Finding the strain along [1-100] under uniaxial stress that gives AlGaIn4Sb2As4 (P3m1) a chosen volume per atom

The task is to find the strain along [1-100] under uniaxial stress at which AlGaIn4Sb2As4 (P3m1) has a volume per atom of 28.21 Å³, within 0.02 Å³. The calculations use PET-OMAD-S in UPET. Results can be obtained at -2.4, -1.6, -0.8 and 0 % only.

The first run is at 0 % and gives 28.41 Å³. So far the value is too high. It is known that stretching a crystal usually gives it more volume. This points to -0.8 % as the next setting. The result is 28.31 Å³. The linear estimate from the last two runs is about -1.60 %. The next run uses the nearest available setting, -1.6 %, and gives 28.21 Å³. This matches the target of 28.21 Å³ within the tolerance. The search stops here.

The table lists each run described above, in order.

| strain (%) | volume per atom (Å³) |
|---|---|
| 0 | 28.41 |
| -0.8 | 28.31 |
| -1.6 | 28.21 |